The target is a mean nearest-neighbour distance of 3.1473 Å for LaTe (rock salt), within 0.0100 Å. The setting to vary is the share of Te replaced by P. Each run uses PET-OMAD-S in UPET 0.3.1. The available settings are 0, 25, 50, 75 and 100 %. No others can be used.

First run: at 100 %, the value is 2.9974 Å. An extreme setting was tried first. The value there is too low. Only one direction is left open. Setting 75 % is run next. It yields 3.0544 Å.

Draw a straight line through the last two points. It meets the target near 34 %. At 25 %, the closest setting, we get 3.1465 Å. The target of 3.1473 Å is met within the tolerance. The search stops here.